Task: find which of 11 crystals of 5 elements has a formation energy of -2.3217 eV/atom, within 0.1000 eV/atom. The formation energy is calculated for one candidate at a time with LDA in SIESTA 5.4.2.

Earlier calculations give the following values of volume per atom for the candidates.

| candidate | structure | volume per atom (Å³) |
|---|---|---|
| Nb2Mo2TeSe6S | P3m1 | 20.405 |
| Mg2ZnCdS3O | Pm | 19.238 |
| Li4Cd2SiGeO8 | Pm | 10.891 |
| MgSnPb4Se4S2 | P2/m | 25.667 |
| NiPdIr2SiGe3 | Pm | 14.477 |
| Al2Ga3InP3N3 | P31m | 15.584 |
| Nb2W2TeSe4S3 | Cm | 20.112 |
| BaSrScTaO6 | F-43m | 13.088 |
| Ba2Ca2Cu3HgO8 | P4/mmm | 14.004 |
| BaCaScTaO6 | F-43m | 12.915 |
| NiPdIr2Si2Ge2 | Pm | 14.187 |

In earlier results for crystals of 5 elements, volumes per atom and formation energies mostly moved in the same direction: a larger volume per atom, a higher formation energy. This trend guides the selection here. The search begins with Nb2W2TeSe4S3, for which the result is -0.8181 eV/atom. The result is too high. NiPdIr2SiGe3, with a smaller volume per atom (14.477 Å³), follows and gives -0.4356 eV/atom. NiPdIr2SiGe3 deviates from the expected trend: its value moved away from the target. Volume per atom alone does not determine the outcome. Continuing. Since the result is above target, Li4Cd2SiGeO8 is chosen for its smaller volume per atom of 10.891 Å³. It gives -2.2572 eV/atom. This crystal meets the target, and no further candidates need to be checked.